Sought here is the biaxial strain in its plane at which PdSeO3 (single layer) attains an ionisation energy of 5.377 eV, within 0.020 eV, as calculated with PBEsol in VASP. At present, runs can be set up at -1.5, 0, +1.5 and +3 % only.

The search begins at 0 %, which gives 5.284 eV.

The result falls short of the target. To find which way to move, a second run is made at -1.5 %, with 5.170 eV.

A straight line through the last two runs reaches the target at about +1.2 %. The nearest available setting is +1.5 %, which gives 5.385 eV.

This lies within the tolerance, and the search ends here.